## The biaxial strain in the (010) plane that gives GaInSbAs (Pmm2) a chosen volume per atom

The target is a volume per atom of 28.2 Å³ for GaInSbAs (Pmm2), within 0.1 Å³. The setting to vary is biaxial strain in the (010) plane. Each run uses r2SCAN in VASP 6.6.1. The settings at which a calculation may be performed are restricted to -1.5, -0.75, 0, +0.75 and +1.5 %.

The first result is 28.7 Å³. It comes from the run at 0 %. So far the result was too high. It is known that stretching a crystal usually gives it more volume. That pointed to -1.5 % as the next setting. The run gave 28.1 Å³. The target is 28.2 Å³, and this is within the tolerance. We stop here.